For Al2B3P5 (Cm), the aim is a lattice parameter b of 3.48 Å, within 0.01 Å, and the share of P replaced by As needed for it is sought through calculations with PBEsol in GPAW 26.7.0. Runs could be performed at 0, 40, 60, 80 and 100 % and at no other settings.

The first run, at 60 %, gives 3.50 Å. Since the value is too high and a single run gives no direction, a second one follows at 0 %, yielding 3.41 Å. A straight line through the last two runs reaches the target at about 47 %. The nearest available setting is 40 %, which gives 3.48 Å. That result is within the tolerance, and no further runs were needed.